Tuning the volume per atom of GaMo3 (Pm-3n) by biaxial strain in the (110) plane

The question is which biaxial strain in the (110) plane gives GaMo3 (Pm-3n) a volume per atom of 15.00 Å³, within 0.03 Å³. It was answered by calculations with PET-OMAD-S in UPET 0.3.1. Bear in mind that we can only look at -1.2, 0, +1.2 and +2.4 %, since those are the settings for which runs can be done here.

A first calculation at 0 % yields 14.80 Å³.

The value so far is too low. Since stretching a crystal usually gives it more volume, the next setting to try is +2.4 %, which gives 15.24 Å³.

From the last two runs, a linear estimate places the target at about +1.1 %. At +1.2 %, the closest available setting, the result is 15.02 Å³.

That is close enough to the target of 15.00 Å³, and the search ends.